**Finding the biaxial strain in the (0001) plane that gives GaInAsP (R3m) a chosen strain normal to the plane**

At which biaxial strain in the (0001) plane does the strain normal to the plane of GaInAsP (R3m) reach −0.73 %, within 0.07 %? Calculations with PBE in ABINIT answer this. Calculations are available only at the following settings: -1.5, -0.75, +0.75 and +1.5 %.

Our starting point is −0.75 %, which gives 0.38 %. The value so far is too high. Since a crystal that is stretched in a plane usually gets thinner across it, the next setting should lie on the side this indicates, so we try +0.75 %. It gives −0.36 %.

Taking the last two runs and joining them with a straight line, we expect the target at roughly +1.50 %. The closest available setting, +1.5 %, gives −0.72 %. This is within the tolerance of the target, so the search ends here.